## Search among crystals that contain silicon for a target elastic constant C11

The elastic constant C11 of 10 crystals that contain silicon is calculated one by one with r2SCAN+D3(BJ) in VASP until one comes to 561.29 GPa within 10.00 GPa. Earlier calculations give the mean nearest-neighbour distance of each candidate, listed below.

| candidate | structure | mean nearest-neighbour distance (Å) |
|---|---|---|
| Mg2Si | antifluorite | 2.7229 |
| SiC | zinc blende | 1.8797 |
| Ca2Si | antifluorite | 3.0846 |
| SiBiTe3 | P-31m | 2.6068 |
| SiS2 | P4_2/nmc | 2.1446 |
| ZrSi3S8 | P-3m1 | 2.3511 |
| SiSe2 | CdI2 type | 2.4598 |
| SiO2 | CdI2 type | 1.7869 |
| Zr3SiS8 | P-3m1 | 2.4331 |
| Ba2Si | antifluorite | 3.4559 |

The candidates are crystals that contain silicon. Earlier results for crystals that contain silicon indicate that a larger mean nearest-neighbour distance mostly comes with a lower elastic constant C11, and this guides which candidate is tried.

ZrSi3S8 comes first and gives 168.05 GPa.

This is too low, so a crystal with a smaller mean nearest-neighbour distance is next: SiO2, with 1.7869 Å. It gives 555.55 GPa.

This matches the target of 561.29 GPa within the tolerance, so the crystal is the one looked for.